# Searching crystals that contain silicon for a wanted electronic permittivity

This entry follows a search through 13 crystals that contain silicon for an electronic permittivity of 3.70, within 0.20. Each candidate is calculated in turn with LDA, using VASP.

The minimum direct gap of every candidate is already known from earlier calculations:

| candidate | structure | minimum direct gap (eV) |
|---|---|---|
| HfSi4GeN8 | R3m | 1.5 |
| HfSiO4 | I4_1/amd | 5.8 |
| SiO2 | P3_121 | 6.0 |
| HfSi2N4 | R3m | 2.4 |
| Li2SiO3 | Cmc2_1 | 5.7 |
| SiO2 | P3_221 | 6.1 |
| SiO2 | C222_1 | 5.5 |
| SiGeSnN4 | P2_1/m | 1.9 |
| Si7GeC8 | P3m1 | 2.8 |
| MgSiO3 | C2/m | 5.0 |
| CaMgSi2O6 | C2/c | 5.2 |
| Si3SnC4 | P-43m | 1.8 |
| Si3GeO8 | Immm | 3.9 |

Earlier results for crystals that contain silicon show that those with a larger minimum direct gap mostly have a lower electronic permittivity. This helps decide which candidate to try next.

The search begins with SiO2 (P3_121), at 2.53. The result is below the target, so the next candidate should have a smaller minimum direct gap. MgSiO3, with 5.0 eV, comes out at 2.96. The last two results, joined by a straight line, point to a minimum direct gap near 3.3 eV. Of the remaining crystals, Si7GeC8 fits best (2.8 eV). Its result is 7.12. The result is above the target, so the next candidate should have a larger minimum direct gap. Si3GeO8, with 3.9 eV, comes out at 3.60. That fits, so the search stops with this crystal.